**Target mean nearest-neighbour distance of SrCaSi (Pnma) and the biaxial strain in the (001) plane that yields it**

For SrCaSi (Pnma), we vary the biaxial strain in the (001) plane until the mean nearest-neighbour distance matches 3.1179 Å within 0.0004 Å. All runs use r2SCAN in VASP 6.6.1. The available settings are limited to -1, 0, +1 and +2 %.

The search begins at 0 %, which gives 3.1149 Å.

We know that stretching a crystal usually moves its atoms apart. As the present value is too low, the search continues with +2 % and obtains 3.1205 Å.

From a straight line through the two most recent runs, the target lies at roughly +1.1 %. At +1 %, the closest available setting, we find 3.1177 Å.

This satisfies the tolerance, and the search concludes.